We look for a band gap of 0.22 eV, within 0.02 eV, among 10 crystals that contain silicon. Each candidate is calculated in turn with LDA in PySCF. All structures used here come from an earlier relaxation with PBEsol. Below, the candidates are listed with their known mean atomic masses.

```
candidate	mean atomic mass (u)
SiGe2 (P-3m1)	57.78
SiGe3 (P-4m2)	61.49
SiGe (P3m1)	50.36
SiGeSn (P-3m1)	73.14
SiGe (zinc blende)	50.36
Ta2Si3Ge (Amm2)	86.46
SiGeSnPb (Pm)	106.66
TaWSi2Ge2 (C2/m)	94.37
CoPdSi4 (P4/mmm)	46.28
Si3C5 (P-43m)	18.04
```

Earlier results for crystals that contain silicon show that those with a higher mean atomic mass mostly have a smaller band gap. This guides the choice of the next candidate.

The search begins with SiGe2, whose band gap is 0.50 eV. That is above the target, so the next candidate has a higher mean atomic mass: SiGeSn, at 73.14 u. It gives 0.00 eV. Through the last two results a straight line suggests a mean atomic mass near 66.38 u. SiGe3, at 61.49 u, is the nearest of the remaining candidates and gives 0.22 eV. This crystal is the one that was looked for, so the search stops here.